Which of 11 crystals that contain niobium has a formation energy of -0.7804 eV/atom, within 0.0300 eV/atom? The formation energy is calculated for one candidate at a time, with PET-OMat-S in UPET. Table of mean nearest-neighbour distances, one per candidate, from earlier calculations:

```
candidate    structure  mean nearest-neighbour distance (Å)
TaNbSi2           Immm                               2.6019
Nb5Mn5Si6         P31m                               2.4874
NbP        zinc blende                               2.4210
Li4LaNbN4         P2/m                               2.0549
NbMoSi2           R-3m                               2.5197
ZrHfNb4N6         C2/m                               2.1995
Nb3Rh            Pm-3n                               2.6631
TiNb2CN2          Amm2                               2.2189
NbGa2Ru          I-4m2                               2.7614
TaNb4C2N3        P-6m2                               2.2457
Nb3Sn       Cu3Au type                               2.9972
```

Guide for this search: among crystals that contain niobium, those with a larger mean nearest-neighbour distance mostly have a higher formation energy. This comes from earlier results. First: ZrHfNb4N6. Result: -1.2563 eV/atom. Too low. So the next pick has a larger mean nearest-neighbour distance. NbMoSi2, with 2.5197 Å, gives 0.0031 eV/atom. Drawing a straight line through the last two results gives a mean nearest-neighbour distance of about 2.3205 Å. TaNb4C2N3, at 2.2457 Å, is the nearest candidate left. Its result is -0.7952 eV/atom. This is the crystal that was looked for. The search ends here.